This search determines the biaxial strain in the (010) plane that brings the volume per atom of In8TeSeS6 (Cm) to 27.43 Å³, within 0.05 Å³. Calculations use PBE and are performed in the unnamed code. Runs are available only at the following settings: -1.5, -1, -0.5 and 0 %.

The first run is made at 0 % and gives 27.82 Å³. Because stretching a crystal usually gives it more volume, and the value obtained so far is too high, the search moves to −0.5 %. This run gives 27.58 Å³. Assuming a linear dependence between the last two runs gives −0.81 %. The closest setting available, −1 %, yields 27.34 Å³. No available setting meets the tolerance. The target of 27.43 Å³ falls between the results for −1 % and −0.5 %, which are adjacent settings. Closest result: 27.34 Å³, with −1 %. A straight line between the two results gives the target at approximately −0.81 %.